This search concerns Si2CN4 (Aea2). We want the biaxial strain in the (001) plane at which its minimum direct gap is 4.213 eV, within 0.010 eV. All runs use PBE+D3(BJ) in GPAW. We did not relax the structures with the same method. The relaxation was done before, with PBE. You can run the calculation at 0, +1.2, +2.4 and +3.6 %, but at no other setting.

We start at 0 %. The result is 4.411 eV. The first setting was at the edge of the range. Its result is too high. The remaining settings all lie on one side of it. Next comes +2.4 %, which gives 4.382 eV.

That was the right direction, but we are not there yet. Next we run at +3.6 %. It gives 4.218 eV. This is close enough to 4.213 eV. We stop after three runs.